Tuning the in-plane stress of BaSrTi2O6 (I4mm) through the biaxial strain in the (001) plane

Using PBEsol in VASP 6.6.1, we search for the biaxial strain in the (001) plane that gives BaSrTi2O6 (I4mm) an in-plane stress of -4.143 GPa, within 0.800 GPa. The choice is limited to -2.4, -1.2, +1.2 and +2.4 %, because runs were possible only at these settings.

At +2.4 %, the first calculation gives 7.405 GPa.

Up to this point the value was too high. It is known that more stretching needs more tensile stress, so the search moved to +1.2 % and obtained 3.829 GPa.

The last two runs give a linear estimate of about -1.5 %. The nearest setting to this is -1.2 %, where the result is -4.035 GPa.

This meets the target within the tolerance, which ended the search.